Which of 13 crystals of space group P3m1 reaches a mean nearest-neighbour distance of 2.6626 Å, within 0.0300 Å? Candidates are calculated one after another with PBEsol in VASP 6.6.1.

Each candidate's mean atomic mass is known in advance:

| candidate | mean atomic mass (u) |
|---|---|
| Al3CoIr4 | 113.59 |
| CsTiTlH6 | 43.47 |
| MgZnTeSe | 74.06 |
| MnBiSeS | 93.74 |
| Ba3AsPS8 | 59.57 |
| AlIn3Sb3P | 95.96 |
| Al3GaIn4N8 | 45.13 |
| AlGa3P4 | 45.01 |
| MgCd2O3 | 49.52 |
| Cu2Ag7Sn3 | 103.19 |
| Al4GaInN6 | 31.38 |
| TaCo3Ru2 | 93.31 |
| GaIn2As3 | 87.35 |

The choice is guided by earlier results for crystals of space group P3m1: where the mean atomic mass is higher, the mean nearest-neighbour distance is mostly larger as well.

The search starts with MgZnTeSe: mean nearest-neighbour distance is 2.5263 Å. The value is too low. GaIn2As3, whose mean atomic mass is higher at 87.35 u, gives 2.5431 Å. To raise the value, AlIn3Sb3P (mean atomic mass 95.96 u, so higher) is tried: 2.6669 Å. That meets the target within the tolerance. This crystal is the one sought, and the search ends here.